The target was a volume per atom of 31.132 Å³, within 0.200 Å³, for RbTe2Se6 (R-3m), to be reached by choosing the pressure. The calculations were done with PBEsol in the unnamed plane-wave code. The calculations could be set up only at the following settings: 0, 1, 2 and 3 GPa.

The search began at 0 GPa, which gave 33.813 Å³. The last value was too high. The next setting, 1 GPa, was taken from the side indicated by the fact that pressure lowers the volume per atom, and the run gave 32.568 Å³. From the last two runs, a linear estimate placed the target near 2.2 GPa. The closest setting that could be used was 2 GPa, where the value was 31.500 Å³. The last step went the right way but not far enough, so the next run was at 3 GPa, further on. It gave 30.561 Å³. The search ended without a match. Settings 2 GPa and 3 GPa are neighbours, and their results bracketed 31.132 Å³, yet both fell outside the tolerance. 2 GPa came closest at 31.500 Å³, and linear interpolation placed the target near 2.4 GPa.

The runs described above are collected in the table below, in the order in which they were performed.

\begin{tabular}{lr}
\hline
pressure (GPa) & volume per atom (Å³) \\
\hline
0 & 33.813 \\
1 & 32.568 \\
2 & 31.500 \\
3 & 30.561 \\
\hline
\end{tabular}